# Locating a desired ionisation energy among films with (100) faces

This section looks among 11 films with (100) faces for one whose ionisation energy lies within 0.10 eV of 6.21 eV. Each candidate was calculated in turn with LDA in VASP 6.6.1. All structures had first been relaxed using PBEsol. Earlier calculations give the band gap for every candidate, as shown below.

```
candidate,crystal structure,film,band gap (eV)
GeO2(100),rutile,6.6 Å,2.231
SiO2(100),Pna2_1,5.1 Å,5.512
Al2AsP(100),Pmn2_1,3.9 Å,1.994
AlIn2P3(100),I-4m2,6.1 Å,0.416
La2AlGaO6(100),I4/m,10.8 Å,3.238
Y2TeO2(100),I4/mmm,3.9 Å,1.180
HfO2(100),P4_2/nmc,8.9 Å,3.200
GaInO3(100),C2/m,12.7 Å,1.777
Al5As4P(100),Imm2,6.0 Å,0.234
AlPS4(100),I-4,5.5 Å,2.721
MgTa2O6(100),P4_2/mnm,9.5 Å,3.256
```

In earlier results for films with (100) faces, those with a larger band gap mostly had a higher ionisation energy. I relied on this when choosing the next candidate.

A first calculation for La2AlGaO6(100) gave 6.51 eV. With the result too high, a smaller band gap was called for, and AlPS4(100) (2.721 eV) came next, giving 6.28 eV. Its value matches the target of 6.21 eV within the tolerance, so this is the crystal I was looking for.